Our aim was to locate the biaxial strain in the (0001) plane at which LiAu2 (CdI2 type) has a Fermi velocity of 11.624 ×10⁵ m/s, allowing a deviation of 0.020 ×10⁵ m/s, and we did this through a series of PBE calculations in FLEUR MaX-R8.1. All calculations start from structures that had previously been relaxed with PBEsol. The set of settings we were able to run comprises 0, +1.2, +2.4 and +3.6 % and nothing else.

The first run, at 0 %, gave 11.970 ×10⁵ m/s. Since the first result was too high and had come from a setting at the edge of the range, every remaining candidate lay on a single side of it. The search moved to +1.2 %, and this run gave 11.867 ×10⁵ m/s.

Drawing a straight line through the two most recent results puts the target near +4.0 %. We therefore chose +3.6 %, which is as close as the settings allow, and found 11.627 ×10⁵ m/s. That is close enough to the target of 11.624 ×10⁵ m/s, and no further runs were needed.